Among 13 crystals that contain oxygen, we seek one with a density of 4.627 g/cm³ to within 0.200 g/cm³, calculating the density with SevenNet-0 in SevenNet 0.13.0 for one candidate at a time.

For each candidate, the mean atomic mass is available in advance and is shown below.

| candidate | mean atomic mass (u) |
|---|---|
| Al4SiO8 (C2/m) | 20.31 |
| V2AlO4 (Imma) | 27.55 |
| LuYO2F2 (R3m) | 55.65 |
| CaLa2Cu2O6 (I4/mmm) | 49.18 |
| Ti2NbVO8 (Pmmm) | 30.63 |
| HfTiPb2O6 (P4/mmm) | 73.68 |
| Ba3Hf2TaO9 (P4/mmm) | 72.93 |
| MgNiO2 (P3m1) | 28.75 |
| SrTaPbBiO6 (Cm) | 78.07 |
| CaRh2O4 (spinel) | 44.27 |
| ZnCuPb2O6 (R3) | 63.93 |
| Na4PtO4 (I4/m) | 39.00 |
| SrGe2PbO6 (Fm-3m) | 53.61 |

Earlier results for crystals that contain oxygen indicate that those with a higher mean atomic mass mostly also have a higher density, and this trend guides the choice of candidates.

We begin with HfTiPb2O6, for which the density is 9.061 g/cm³. As this exceeds the target, a crystal with a lower mean atomic mass is chosen next: V2AlO4, with 27.55 u, which gives 4.217 g/cm³. Joining the two most recent results with a straight line indicates a mean atomic mass of roughly 31.45 u. Ti2NbVO8, at 30.63 u, is the closest remaining choice and returns 4.567 g/cm³. This crystal thus satisfies the target, and the search ends after three runs in total.